The search is among 13 crystals that contain zinc. The target is a mean nearest-neighbour distance of 3.24 Å, within 0.02 Å. Calculations are made singly, with r2SCAN+rVV10 in VASP 6.6.1.

The mean atomic mass is already known for each candidate. It is listed below.

| candidate | structure | mean atomic mass (u) |
|---|---|---|
| Zn2TeS | P-4m2 | 72.6 |
| ZnCu3 | Cu3Au type | 64.0 |
| LaZn | CsCl type | 102.1 |
| ZnCdSeS | P3m1 | 72.2 |
| Mg2ZnCu3O6 | Pm | 33.4 |
| ZnCdCuO3 | P4mm | 48.2 |
| ZnCdO2 | P4/mmm | 52.4 |
| ZnCd3Se2S2 | Cm | 78.1 |
| KZnF3 | cubic perovskite | 32.3 |
| ZnSe | zinc blende | 72.2 |
| ZnSnTeSe | P-6m2 | 97.7 |
| ZnPbO2 | P4mm | 76.1 |
| ZnCu | CsCl type | 64.5 |

The choice is guided by earlier results for crystals that contain zinc. In these, a higher mean atomic mass mostly went with a larger mean nearest-neighbour distance.

The first choice is KZnF3, with a result of 2.18 Å. The result is too low. A higher mean atomic mass is therefore sought. ZnSnTeSe is chosen (97.7 u), and it gives 2.65 Å. The value is too low. The next candidate, LaZn, has a higher mean atomic mass (102.1 u). For it, 3.23 Å is obtained. With this crystal, the search is complete after three runs.